We ask at which biaxial strain in the (001) plane the volume per atom of MnN (I4/mmm) reaches 8.360 Å³, within 0.020 Å³. We answer this with PBEsol calculations in the unnamed code. Calculations are available only at -1, 0, +1 and +2 %.

Our first run uses 0 % and returns 8.500 Å³. The current result is too high. It is known that stretching a crystal usually gives it more volume. This points to −1 %, which yields 8.374 Å³. With this result inside the tolerance, the search stops.